**The mean nearest-neighbour distance across crystals of space group Pm that contain sulfur and a match to the target**

My goal was to find, among 12 crystals of space group Pm that contain sulfur, one whose mean nearest-neighbour distance comes to 2.40 Å within 0.01 Å. I ran MACE-MPA-0 calculations in MACE for one candidate at a time. I already had the mean atomic mass for all of them:

```
candidate	mean atomic mass (u)
Cs2Y2S3O	69.48
Zn2Hg2SeS3	88.39
Ge2TeS	76.23
Pb2TeS	143.51
MgCdHg2Te3S	119.09
MgHg3S4	94.29
Sn2TeS	99.27
ZrSi4Sn3S2O14	35.33
In4Te2SeS	103.19
Mg2Zn2SeS3	44.32
MgCd5Se3S3	76.62
Nb3V3S8	49.14
```

Among crystals of space group Pm that contain sulfur, a higher mean atomic mass has mostly gone with a larger mean nearest-neighbour distance in earlier results. I let that steer which candidate to try.

I started with Cs2Y2S3O, whose mean nearest-neighbour distance came out at 2.74 Å. That was too high. I tried ZrSi4Sn3S2O14 next, with a mean atomic mass of 35.33 u, which is lower, and found 1.75 Å. A linear estimate from the two latest results gives a mean atomic mass near 57.75 u. I picked Nb3V3S8, whose mean atomic mass of 49.14 u is closest, and found 2.40 Å. So this is the crystal I was looking for, and I stopped after three runs.